# Finding the biaxial strain in the (001) plane that gives Ti2C (Fd-3m) the wanted density

At which biaxial strain in the (001) plane does the density of Ti2C (Fd-3m) reach 4.58 g/cm³, within 0.01 g/cm³? We answer this with calculations using SevenNet-0 in SevenNet 0.13.0. One practical point before we go on: calculations can be done only at -3, -2, -1 and 0 %.

For a start, we try 0 %, which gives 4.45 g/cm³.
Our result is too low, so we need to move the setting. We know that stretching a crystal usually lowers its density. That points us to -2 %, which gives 4.53 g/cm³.
With a straight line through the two latest results, we expect the target near -3.2 %. The nearest setting we have is -3 %, and there we get 4.58 g/cm³.
Good, that lies within the tolerance of the target value. The search ends here.

The table below lists every run described above, in the order in which it was made.

```
strain (%)  density (g/cm³)
0                      4.45
-2                     4.53
-3                     4.58
```